Using Quantum ESPRESSO 7.5 with PBE, we calculate the surface energy of one candidate at a time until one of the 16 films with (10-10) faces comes within 0.1 J/m² of 1.0 J/m².

The following table gives the mean nearest-neighbour distance for each candidate, as obtained in earlier calculations.

```
candidate       crystal structure    film  mean nearest-neighbour distance (Å)
Zn(10-10)                     hcp  11.5 Å                               2.6558
AlCo(10-10)                  R-3m   4.7 Å                               2.3864
YAlPd(10-10)                P-62m   6.2 Å                               2.7115
In3Ag2(10-10)               P-3m1  12.4 Å                               2.8804
W2MoN3(10-10)               P-62m   8.6 Å                               2.1278
InP(10-10)               wurtzite  10.9 Å                               2.5403
InCuO2(10-10)                R-3m   4.8 Å                               1.8833
NiRu(10-10)                  R-3m   4.5 Å                               2.4656
MnZnTe2(10-10)              P-3m1   3.6 Å                               2.8115
Nb2CO(10-10)                 R-3m   3.7 Å                               2.1271
Al2Cu(10-10)            CdI2 type   7.5 Å                               2.4962
RuRe(10-10)                 P-3m1   4.8 Å                               2.6180
FeNi(10-10)                  R-3m   5.1 Å                               2.4501
In3Pd2(10-10)               P-3m1  12.0 Å                               2.7500
Ti2CN(10-10)                P-3m1  10.4 Å                               2.0987
AlN(10-10)               wurtzite  13.6 Å                               1.8608
```

The search is guided by a trend seen in earlier results for films with (10-10) faces, where a larger mean nearest-neighbour distance mostly goes with a lower surface energy. We start with AlN(10-10). Its surface energy is 2.1 J/m². Since we are above the target, we move to a larger mean nearest-neighbour distance. The candidate is AlCo(10-10) (2.3864 Å), and it gives 1.5 J/m². A straight line through the last two results puts the target at a mean nearest-neighbour distance of about 2.8244 Å. Of the candidates left, MnZnTe2(10-10) comes nearest, with 2.8115 Å, and it gives 0.3 J/m². The linear estimate gives a mean nearest-neighbour distance of about 2.5635 Å. The nearest candidate left is InP(10-10), whose mean nearest-neighbour distance is 2.5403 Å, and its result is 0.5 J/m². Since we are below the target, we move to a smaller mean nearest-neighbour distance. The candidate is FeNi(10-10) (2.4501 Å), and it gives 2.2 J/m². Drawing a straight line through the two latest results, we expect the target at a mean nearest-neighbour distance of about 2.5138 Å. We take Al2Cu(10-10), at 2.4962 Å, and obtain 1.0 J/m². This result agrees with 1.0 J/m² within the tolerance, and the search ends with this crystal after six runs.